A target minimum direct gap among crystals of space group R3m

Which of 11 crystals of space group R3m has a minimum direct gap of 3.2 eV, within 0.1 eV? The minimum direct gap is calculated with PBE in GPAW, one candidate at a time. Below is the formation energy for each candidate, as found in earlier calculations.

```
candidate	formation energy (eV/atom)
ZnPbS2	-0.53
LaScSb2O6	-2.33
ZrTiPb2O6	-2.37
ScAlAs2	-0.63
MgTiO3	-2.64
K4ZnBiAs	-0.41
BaSrZr2O6	-3.27
Tl3BiSe3	-0.35
CaSnO2	-1.89
NbGaC2	0.30
ZnSnTeSe	-0.33
```

Earlier results for crystals of space group R3m show that those with a higher formation energy mostly have a smaller minimum direct gap. This guides the choice of candidate. The first candidate is K4ZnBiAs, with a minimum direct gap of 0.5 eV. The last result is too low. A lower formation energy points to BaSrZr2O6 (-3.27 eV/atom), which gives 3.3 eV. The result lies within the tolerance, so this is the crystal being sought.